The aim is to find which of 10 crystals of space group P6_3/mmc that contain oxygen has a Grüneisen parameter of 1.09, to within 0.04. The Grüneisen parameter is calculated for one candidate at a time with PBEsol in Quantum ESPRESSO 7.5. For reference, the table below lists the Debye temperature of every candidate from previous calculations.

| candidate | elastic Debye temperature (K) |
|---|---|
| LiNbO2 | 676 |
| KO | 324 |
| GaCuO2 | 474 |
| KNbO2 | 601 |
| ScAuO2 | 321 |
| NaNbO2 | 607 |
| AlCuO2 | 623 |
| LiO | 778 |
| CuScO2 | 458 |
| InCuO2 | 340 |

In earlier results for crystals of space group P6_3/mmc that contain oxygen, those with a higher Debye temperature have mostly had a larger Grüneisen parameter. This trend, which holds for crystals of space group P6_3/mmc that contain oxygen, is used to guide the choice.

The first calculation, for NaNbO2, gives a Grüneisen parameter of 1.47. The value is above the target. The next candidate has a lower Debye temperature: GaCuO2, at 474 K, which gives 1.09. This crystal is therefore the one that was looked for, and no further candidates need checking.